Adjusting share of In replaced by Al to set the mean nearest-neighbour distance of GaIn5Se6 (single layer)

The question was at which share of In replaced by Al the mean nearest-neighbour distance of GaIn5Se6 (single layer) reached 2.491 Å, within 0.007 Å. It was answered with PET-MAD-S 1.6 calculations in UPET. Runs were available for 0, 40, 60, 80 and 100 %, and only for these.

The search began at 100 %, which gave 2.446 Å.

Next came 60 %, which gave 2.469 Å. It was chosen because the first run, made at an extreme setting, had given a value that was too low, leaving settings on one side only.

From the last two runs, a linear estimate placed the target near 22 %. Since 40 % was the closest available setting, it was used, giving 2.504 Å.

No setting met the tolerance. The target of 2.491 Å lay between the results for the neighbouring settings 40 % and 60 %, but neither was close enough. The closest was 40 %, with 2.504 Å, and a straight line between the two results reached the target at about 47 %.